# Finding the pressure at which KBr (rock salt) reaches a target band gap

For KBr (rock salt), a band gap of 7.07 eV is wanted, within 0.02 eV. The pressure that gives it is found from G0W0@LDA calculations in ABINIT 10.8.3. A separate method, r2SCAN, was used earlier to relax the structures. Calculations can be carried out at 0, 1, 2 and 4 GPa, and at no other settings.

First, 0 GPa is tried. It gives 6.94 eV. Too low a value was returned by the first run. That run had been made at an extreme setting. For this reason the remaining candidates all lie on one side, and 1 GPa is taken next. The result is 7.07 eV. With this, the tolerance is met after two runs. No further runs are made.